Using PBE in Quantum ESPRESSO, we calculate the Fermi velocity of 9 crystals that contain copper one by one until one comes within 0.20 ×10⁵ m/s of 6.31 ×10⁵ m/s. Here is the mean nearest-neighbour distance of each candidate, taken from earlier calculations.

| candidate | mean nearest-neighbour distance (Å) |
|---|---|
| CuPt (WC type) | 2.681 |
| MgCuO2 (P-6m2) | 2.035 |
| Co2NiCu (R-3m) | 2.484 |
| Al3Cu (R-3m) | 2.664 |
| AlCu2Rh (P4/mmm) | 2.554 |
| CuAgO2 (C2/m) | 1.939 |
| InCuO2 (P4mm) | 2.073 |
| NiCu2Ag (F-43m) | 2.576 |
| CdCuSb (half-Heusler) | 2.761 |

The choice is guided by a trend seen in earlier results for crystals that contain copper: the ones with a larger mean nearest-neighbour distance mostly have a higher Fermi velocity.

The first candidate, InCuO2, gives 4.86 ×10⁵ m/s.

To bring the value up, we choose a crystal with a larger mean nearest-neighbour distance, namely AlCu2Rh (2.554 Å). The result is 6.30 ×10⁵ m/s.

The result falls inside the tolerance, so this crystal is the one we were after.